This search goes through 10 films with (11-20) faces to find a surface energy of 0.4 J/m², within 0.1 J/m². We calculate the surface energy with r2SCAN in the unnamed code for one crystal at a time.

We know the mean nearest-neighbour distance of each candidate from earlier calculations, and the table shows these values.

| candidate | crystal structure | film | mean nearest-neighbour distance (Å) |
|---|---|---|---|
| ZnAlPS(11-20) | R3m | 5.7 Å | 2.2814 |
| ZrTiVN3(11-20) | P3m1 | 7.6 Å | 1.9886 |
| TaNbC2(11-20) | P-6m2 | 7.3 Å | 2.0804 |
| NbN(11-20) | NiAs type | 6.0 Å | 2.0746 |
| NbMoN2(11-20) | P-6m2 | 5.8 Å | 2.0809 |
| HfSiC2(11-20) | R3m | 9.8 Å | 1.9276 |
| Au2PtIr(11-20) | P-6m2 | 4.1 Å | 2.6065 |
| Ta2CS(11-20) | R-3m | 11.3 Å | 2.2559 |
| Zn2Cd3Se2S3(11-20) | R3m | 8.1 Å | 2.4069 |
| In2PN(11-20) | P3m1 | 9.7 Å | 2.2248 |

To choose among the candidates, the search uses what earlier results show for films with (11-20) faces, namely that a larger mean nearest-neighbour distance mostly comes with a lower surface energy.

Starting with HfSiC2(11-20), we find a surface energy of 1.5 J/m². The result lies above the target. We therefore turn to In2PN(11-20), whose mean nearest-neighbour distance of 2.2248 Å is larger, and obtain 0.5 J/m². With this result, the search has found the crystal it needs.